This section determines the strain along [0001] under uniaxial stress required for Ru4Si3Ge (R3) to reach a transverse strain of -0.170 % within 0.030 %. All runs were performed in VASP 6.6.1 at the r2SCAN level. Runs can be carried out at -1.5, -0.75, +0.75 and +1.5 % and at no other settings.

The search was started at -1.5 %, where a value of 0.358 % was obtained. It is known that a crystal that is stretched in one direction usually shrinks across it. Because the current value is too high, +0.75 % was chosen next, and it yielded -0.173 %. This lies within the tolerance, and the search was completed.